Si7GeSn4 (Pm): search over biaxial strain in the (001) plane for a target mean nearest-neighbour distance

Goal: a mean nearest-neighbour distance of 2.428 Å for Si7GeSn4 (Pm), within 0.001 Å, by tuning the biaxial strain in the (001) plane. Calculations: GFN1-xTB in tblite. My runs have to be done at one of -3, -2, -1 and 0 %.

Run 1 at 0 %: 2.445 Å. The current value is too high, and stretching a crystal usually moves its atoms apart. That points me to -1 %, which came out at 2.436 Å. Drawing a straight line through the last two points puts the target near -1.9 %. At -2 %, the nearest available, the result is 2.427 Å. That matches 2.428 Å within tolerance. Done.

Below is each run I described above, listed in the order of running.

| strain (%) | mean nearest-neighbour distance (Å) |
|---|---|
| 0 | 2.445 |
| -1 | 2.436 |
| -2 | 2.427 |